## Determination of the pressure at which ScAlO3 (R-3c) reaches a target band gap

The question is at which pressure the band gap of ScAlO3 (R-3c) equals 4.034 eV, to within 0.006 eV. It is answered by AM05 calculations carried out in VASP 6.6.1. Structures used in these calculations had been relaxed with PBEsol. Runs are available only at the following settings: 0, 5, 10, 15 and 20 GPa.

The initial calculation at 0 GPa yields 3.986 eV. First run: boundary setting, value too low. Consequently only one direction is open. The next run, with 10 GPa, returns 4.044 eV. The target lies between the results at 0 GPa and 10 GPa. The next run is at 5 GPa, which lies between them, and gives 4.016 eV. No available setting meets the tolerance. The target of 4.034 eV falls between the results for 5 GPa and 10 GPa, which are adjacent settings. Closest result: 4.044 eV, with 10 GPa. A straight line between the two results gives the target at approximately 8.2 GPa.